The question was which of 13 crystals that contain aluminium had a formation energy of -0.47 eV/atom, within 0.07 eV/atom. We calculated the formation energy one candidate at a time, with SevenNet-l3i5 in SevenNet. The table below gave the mean nearest-neighbour distance for every candidate, taken from earlier calculations.

```
candidate          structure  mean nearest-neighbour distance (Å)
AlInAg2O4                P-1                                 2.03
Al2CuIr                 Cmmm                                 2.56
AlGaO3      cubic perovskite                                 1.98
Al5Ga7C3                  P1                                 2.08
AlIn5P6                   Cm                                 2.50
YSc4Al2N7               I4mm                                 2.11
GaAlSb2                P-4m2                                 2.68
Al2GaInN4                 Pm                                 1.94
MnAlNi              P6_3/mmc                                 2.42
AlInCu2Te4               I-4                                 2.64
Sm2TiAlO6             P4/mmm                                 2.04
AlInP2                P4/mmm                                 2.65
Sc4AlN5               I4/mmm                                 2.14
```

We relied on a trend from earlier results for crystals that contain aluminium: a larger mean nearest-neighbour distance mostly came with a higher formation energy.

First up was AlGaO3. Its formation energy was -1.55 eV/atom.

Since the result was below the target, we moved to a larger mean nearest-neighbour distance and took MnAlNi (2.42 Å), which gave -0.43 eV/atom.

So this crystal was the one, and the search ended.